Finding the biaxial strain in the (110) plane that gives CsCl (CsCl type) the wanted density

I looked for the biaxial strain in the (110) plane that brings the density of CsCl (CsCl type) to 4.761 g/cm³, within 0.010 g/cm³, using LDA in ABINIT 10.8.3. Keep in mind that runs are only possible at -4.5, -3, -1.5 and 0 %, so the answer has to be one of those settings.

At 0 %, the first calculation comes out at 4.474 g/cm³. As the value is too low and stretching a crystal usually lowers its density, the search shifts to −1.5 %. That run gave 4.563 g/cm³. A straight line through the last two runs hits the target at about −4.8 %. The nearest setting available is −4.5 %, which gives 4.756 g/cm³. Good enough, as it's inside the tolerance, and the search ends there.